Screening crystals that contain zinc by bulk modulus

The question is which of these 8 crystals that contain zinc has a bulk modulus of 50.61 GPa, within 3.00 GPa. The bulk modulus is calculated with PBEsol in VASP, one candidate at a time.

The mean nearest-neighbour distance of each candidate is already known from earlier calculations:

```
candidate     structure  mean nearest-neighbour distance (Å)
Zn3SiGe2C3S3       P31m                                2.047
Zn3HgS4            P3m1                                2.344
Zn3HgSe2S2         Pmm2                                2.392
Li2ZnGe           F-43m                                2.630
Mg2ZnCdSe2S2       Cmm2                                2.426
Zn4SeS3            P3m1                                2.334
ZnCN2              R-3m                                1.466
ZnHg2Te3          I-4m2                                2.732
```

The choice follows a trend seen in earlier results for crystals that contain zinc: those with a larger mean nearest-neighbour distance mostly have a lower bulk modulus.

1. The search begins with ZnCN2, which gives 123.16 GPa.
2. That is too high, so the next pick has a larger mean nearest-neighbour distance: Mg2ZnCdSe2S2, with 2.426 Å. It gives 57.78 GPa.
3. A linear estimate from the last two points places the target near a mean nearest-neighbour distance of 2.531 Å. The nearest candidate left is Li2ZnGe (2.630 Å), which gives 54.75 GPa.
4. Linearly, the last two results point to a mean nearest-neighbour distance near 2.909 Å. The next candidate is ZnHg2Te3, whose mean nearest-neighbour distance of 2.732 Å is nearest, and it gives 44.50 GPa.

No hit this time. The computed values point to a mean nearest-neighbour distance between 2.630 Å and 2.732 Å for the crystal we are after, and no remaining candidate sits in that range. Li2ZnGe came closest with 54.75 GPa.